## AlP (zinc blende): which pressure gave the density we were after

We used GPAW with PBEsol to work out which pressure gave AlP (zinc blende) a density of 2.34 g/cm³, allowing 0.01 g/cm³ either way. Only the settings 0, 1.5, 3 and 4.5 GPa are admissible for the calculations.

At 1.5 GPa, the starting point, the calculation gave 2.38 g/cm³. At this point the value was too high. We knew that pressure raises the density, so we moved to 0 GPa, which gave 2.34 g/cm³. So we had hit the target within the tolerance and stopped.